To find the crystal among 10 films with (110) faces that contain selenium whose ionisation energy is 5.242 eV, within 0.050 eV, the candidates were calculated one by one with GPAW 26.7.0 at the PBE level.

The table below gives the mean nearest-neighbour distance for each candidate, taken from earlier calculations.

```
candidate,crystal structure,film,mean nearest-neighbour distance (Å)
ZnSe2(110),Pa-3,4.5 Å,2.4272
CaSe(110),rock salt,6.3 Å,2.9294
Cd2TeSe(110),–,"9 Å, Te at the surface",2.6666
GeSe2(110),I-42d,8.6 Å,2.3181
PbSe(110),rock salt,8.8 Å,2.8761
BeSe(110),zinc blende,20.1 Å,2.2235
CdSe(110),zinc blende,4.4 Å,2.5937
InAgSe2(110),I-42d,6.6 Å,2.5819
NaLiSe(110),–,"10 Å, Li at the surface",2.7384
Cd7Se2S5(110),–,"15 Å, Se at the surface",2.5449
```

For films with (110) faces that contain selenium, earlier results indicate that a larger mean nearest-neighbour distance usually goes together with a lower ionisation energy. This helped in deciding which candidate to try.

Starting with PbSe(110), the ionisation energy comes out as 4.700 eV.

This is too low, so the next candidate should have a smaller mean nearest-neighbour distance: Cd2TeSe(110), with a mean nearest-neighbour distance of 2.6666 Å, which gives 5.250 eV.

That is within the tolerance, which identifies this crystal as the one being searched for.